At what strain along [1-100] under uniaxial stress does the volume per atom of NiO (R-3m) reach 9.188 Å³, to within 0.007 Å³? In this example we answer that question with rigid-ion Morse calculations in LAMMPS 22 Jul 2025. Each calculation has to use one of the settings listed here: -3, -2, -1 and 0 %.

At -1 %, the first run comes out at 9.147 Å³.

With the value currently too low, we can use the fact that stretching a crystal usually gives it more volume. This points us to 0 %, which gives 9.193 Å³. This is near enough to 9.188 Å³, so we stop after two runs.